## Tuning the lattice parameter c of PdTe2 (CdI2 type) by pressure

Which pressure gives PdTe2 (CdI2 type) a lattice parameter c of 5.0715 Å, within 0.0100 Å? Runs with PBE in VASP settle it. The available settings are 0, 1.5, 3 and 6 GPa, and no others can be run.

The first run, at 0 GPa, gives 5.2158 Å. The value so far is too high. Since pressure usually shortens the lattice parameters, the next setting is 1.5 GPa. It gives 5.1357 Å. A straight line through the last two runs reaches the target at about 2.7 GPa. The nearest available setting is 3 GPa, which gives 5.0734 Å. This meets the target of 5.0715 Å within the tolerance, and the search ends after three runs.